## Matching a wanted elastic constant C12 within a set of crystals that contain scandium

The question was which of 13 crystals that contain scandium had an elastic constant C12 of 78.20 GPa, within 5.00 GPa. The elastic constant C12 was calculated with PBE in VASP, one candidate at a time.

The table below lists the formation energy of the candidates, taken from earlier calculations.

| candidate | structure | formation energy (eV/atom) |
|---|---|---|
| Sc2AlN3 | I-4m2 | -1.46 |
| ScAuGe | half-Heusler | -0.70 |
| LaY2ScO6 | R3 | -3.51 |
| ScGa2N3 | P6_3mc | -0.81 |
| Sc3TiN4 | Pm-3m | -1.86 |
| ScIn3O6 | P-3m1 | -1.96 |
| Sc2CdS4 | I-4 | -1.34 |
| Sc3GaN4 | P4/mmm | -1.40 |
| ScAlO3 | R3m | -3.25 |
| Sc3GaC | Pm-3m | -0.70 |
| Sc2GaInO6 | P-3m1 | -2.47 |
| LiSc2Ga2 | P4/mbm | -0.45 |
| ScAl2InN4 | P3m1 | -0.98 |

In choosing among the candidates, use was made of earlier results for crystals that contain scandium: those with a higher formation energy had mostly shown a lower elastic constant C12. The first candidate was ScAlO3, whose elastic constant C12 came out at 140.93 GPa. As the value was above the target, ScIn3O6 was calculated next, having a higher formation energy, -1.96 eV/atom. It gave 155.12 GPa. Contrary to the rule of thumb, ScIn3O6 gave a value further from the target. The formation energy was thus not the only factor, and the search continued. As the value was above the target, LiSc2Ga2 was calculated next, having a higher formation energy, -0.45 eV/atom. It gave 31.41 GPa. A straight line through the last two results put the target at a formation energy of about -1.02 eV/atom. Of the candidates left, ScAl2InN4 came nearest, at -0.98 eV/atom, and it gave 104.14 GPa. By a linear estimate through the last two results, the target lay at a formation energy of about -0.79 eV/atom. Of those not yet calculated, ScGa2N3, at -0.81 eV/atom, came closest. It gave 101.49 GPa. Too high a value led to ScAuGe, whose formation energy of -0.70 eV/atom was higher. The calculation gave 80.43 GPa. It was thus the crystal that had been looked for, with a result matching the target of 78.20 GPa.